We look for a crystal among 12 crystals of space group P3m1 whose effective electron mass is 0.17 mₑ, to within 0.02 mₑ. Each candidate is calculated in turn, using LDA in FLEUR MaX-R8.1. The crystal structures were relaxed beforehand with PBEsol. Earlier calculations give the minimum direct gap for every candidate. The following table lists them.

<table>
<tr><th>candidate</th><th>minimum direct gap (eV)</th></tr>
<tr><td>ScAlInN3</td><td>2.14</td></tr>
<tr><td>AlGaInN3</td><td>0.86</td></tr>
<tr><td>MgCdTe2</td><td>1.15</td></tr>
<tr><td>YAlInN3</td><td>1.87</td></tr>
<tr><td>Zn3BeS4</td><td>2.46</td></tr>
<tr><td>Al2InSb3</td><td>0.51</td></tr>
<tr><td>MgHgS2</td><td>0.63</td></tr>
<tr><td>BeCdSeS</td><td>1.70</td></tr>
<tr><td>ScInO3</td><td>2.15</td></tr>
<tr><td>YScO3</td><td>3.98</td></tr>
<tr><td>LaAlInN3</td><td>0.63</td></tr>
<tr><td>MgZnSe2</td><td>1.46</td></tr>
</table>

Earlier results indicate a rule for crystals of space group P3m1. Those with a larger minimum direct gap mostly show a larger effective electron mass. The search relies on this rule.

First, AlGaInN3 is calculated. The result is 0.14 mₑ.

The target is higher than this result. A candidate with a larger minimum direct gap is therefore chosen. MgCdTe2, at 1.15 eV, gives 0.10 mₑ.

Against the trend, MgCdTe2 gives a result further from the target. The search goes on, with minimum direct gap as a guide but not a rule. Because the result is too low, MgZnSe2 is calculated next, as its minimum direct gap of 1.46 eV is larger. It gives 0.12 mₑ.

A straight line through the last two results puts the target at a minimum direct gap of about 2.24 eV. Of the crystals left, ScInO3 comes nearest with 2.15 eV, and it gives 0.35 mₑ.

From a linear estimate through the last two points, the target lies at a minimum direct gap of about 1.61 eV. BeCdSeS, at 1.70 eV, comes closest and returns 0.18 mₑ.

This matches the target of 0.17 mₑ within the tolerance. It is the crystal that was sought.